**Screening crystals that contain titanium for a given mean nearest-neighbour distance**

This section looks for a mean nearest-neighbour distance of 1.9879 Å, within 0.0300 Å, among 9 crystals that contain titanium. We compute the mean nearest-neighbour distance of each candidate separately, with PBEsol in the unnamed plane-wave code.

The mean atomic mass of each candidate is already known. The table lists it.

```
candidate   structure  mean atomic mass (u)
Hf2TiNbSi4       Pmmm                 76.26
LiTiO2          P-3m1                 21.70
TiMo           P2_1/m                 71.91
TiTa2Al        P4/mmm                109.19
Ti2Si3C5         P3m1                 24.00
HfTiV2O8           P1                 38.02
TiTa5C6         P-3m1                 85.39
TiWCO             R3m                 64.93
TiAl3        P6_3/mmc                 32.20
```

Earlier work on crystals that contain titanium shows a trend. A higher mean atomic mass mostly comes with a larger mean nearest-neighbour distance. The next candidate is chosen with this in mind.

For TiTa5C6, the first candidate, the mean nearest-neighbour distance is 2.2056 Å.

Too high. The next candidate should have a lower mean atomic mass. TiWCO, at 64.93 u, gives 2.0817 Å.

The value exceeds the target. A lower mean atomic mass is called for. HfTiV2O8 has 38.02 u and gives 1.8657 Å.

The search aimed at 1.9879 Å. From the results and the guiding rule, the mean atomic mass of the wanted crystal should fall between 38.02 u and 64.93 u. No untried candidate lies there. The value for TiWCO, 2.0817 Å, came closest. The search therefore ended without a result.